Calculations with AM05, run in SIESTA, can tell us at which share of Te replaced by S the density of Bi2P2Te3 (C2/m) comes to 6.7 g/cm³, within a tolerance of 0.1 g/cm³. Only the following settings can be computed: 0, 33.3, 50 and 83.3 %.

A first calculation at 0 % yields 7.3 g/cm³. The first run already used a setting at one end of the available range, and its result came out too high. That leaves only settings on one side to try, so the next run uses 33.3 %. It gives 7.0 g/cm³.

The result has moved toward the target but has not reached it, so we continue to 83.3 % and get 6.0 g/cm³. If the result changed in a straight line, the target would lie at about 48 %. The run at 50 %, the nearest available setting, gives 6.7 g/cm³. This result is within the tolerance, which brings the search to an end.